To find which of 11 crystals of the NiAs type reaches a maximum zone-centre phonon frequency without LO shift of 196.9 cm⁻¹ to within 10.0 cm⁻¹, candidates were calculated in turn using PET-OMat-S as implemented in UPET. Values of the bulk modulus from earlier calculations are available for all candidates and are given in the table.

| candidate | bulk modulus (GPa) |
|---|---|
| CoBi | 88.0 |
| NiTe | 92.9 |
| PtSn | 121.1 |
| HfN | 238.8 |
| NbCu | 145.9 |
| MoN | 323.8 |
| ZnCo | 138.1 |
| WN | 382.5 |
| GaAs | 73.9 |
| MoP | 195.6 |
| CoCu | 170.3 |

In earlier results for crystals of the NiAs type, the bulk modulus and the maximum zone-centre phonon frequency without LO shift mostly rise together, and this relation guided which candidate came next.

1. The search begins with NbCu, which gives 332.6 cm⁻¹.
2. The result lies above the target, and the search moves to a lower bulk modulus. For GaAs (73.9 GPa) the calculation yields 155.4 cm⁻¹.
3. The straight line connecting the two most recent results reaches the target at a bulk modulus of about 90.8 GPa, so NiTe, with 92.9 GPa, is calculated next. It gives 190.6 cm⁻¹.

This crystal is therefore the one that was sought, and the search ended there.